# Determination of the share of S replaced by Se at which NiPS3 (single layer) attains a specified maximum atomic spin moment

The share of S replaced by Se at which the maximum atomic spin moment of NiPS3 (single layer) reaches 1.26 μB, within 0.01 μB, is sought. It is determined by calculations with PBE in the unnamed plane-wave code. No settings other than 0, 33.3, 66.7, 83.3 and 100 % are available for runs.

The initial run is carried out at 100 % and gives 1.08 μB. At the outermost setting used in the first run, the value came out too low, which leaves only the settings on one side. Of these, 66.7 % is taken next and gives 1.16 μB. From a straight line through the two latest points, the target is expected at about 25 %. A run at 33.3 %, the nearest possible setting, gives 1.22 μB. The last two runs, joined by a straight line, put the target at roughly 11 %. The run is made at 0 %, the nearest available setting, and gives 1.26 μB. With this result inside the tolerance, the search is complete after four runs.